# Minimum direct gap of WTe2 (single layer) as a function of strain along the line at right angles to a shortest lattice vector under uniaxial stress

Calculations with PBEsol in GPAW 26.7.0 are used to find the strain along the line at right angles to a shortest lattice vector under uniaxial stress that gives WTe2 (single layer) a minimum direct gap of 1.31 eV, with a tolerance of 0.01 eV. Runs are available at -1.6, -0.8, 0, +0.8 and +1.6 % and at no intermediate or further settings.

At 0 %, the first calculation gives 1.23 eV.

The result is too low. A second run at -1.6 % is needed to see the direction of the change and gives 1.31 eV.

This meets the target within the tolerance. The search stops here, with two runs made in total.